**Searching crystals with the rutile structure for a specified lattice parameter a**

The aim is to identify, among 14 crystals with the rutile structure, a crystal whose lattice parameter a is 5.13 Å within 0.09 Å. Candidates are calculated sequentially with PET-OMAD-S, using UPET 0.3.1.

The table below gives the known mean atomic mass of every candidate.

| candidate | mean atomic mass (u) |
|---|---|
| CaCl2 | 37.0 |
| Li2O | 10.0 |
| K2O | 31.4 |
| Cs2O | 93.9 |
| RuO2 | 44.4 |
| BeH2 | 3.7 |
| SnO2 | 50.2 |
| ZnF2 | 34.5 |
| SiO2 | 20.0 |
| Zr2N | 65.5 |
| PtO2 | 75.7 |
| CaF2 | 26.0 |
| MgF2 | 20.8 |
| RuSn2 | 112.8 |

Earlier results for crystals with the rutile structure show that those with a higher mean atomic mass mostly have a larger lattice parameter a. This guides the choice of candidates.

The search begins with MgF2, which gives 4.64 Å. With the value too low, the next choice is CaCl2, whose mean atomic mass of 37.0 u is higher. The calculation gives 6.33 Å. From the last two results, a linear estimate locates the target at a mean atomic mass of about 25.5 u. CaF2, at 26.0 u, is the closest candidate left and gives 5.16 Å. The result agrees with the target of 5.13 Å within the tolerance, and this crystal is therefore the one that was sought.